### Tuning the electron affinity of MoSe2 (single layer) by biaxial strain in its plane

We want the biaxial strain in its plane that brings the electron affinity of MoSe2 (single layer) to 4.08 eV, give or take 0.02 eV. Calculations with MS2, run in GPAW, are used to find it. The set-up allows 0, +0.75, +1.5 and +2.25 % only, so any answer has to come from one of these.

The first run, at 0 %, gives 3.95 eV. As the opening run used the end-most setting and the result was too low, the search can only go one way from here. +1.5 % gave 4.18 eV. A straight line through the last two runs reaches the target at about +0.85 %. The nearest setting available is +0.75 %, which gives 4.07 eV. Inside the tolerance, so no further runs are needed. Three runs in all.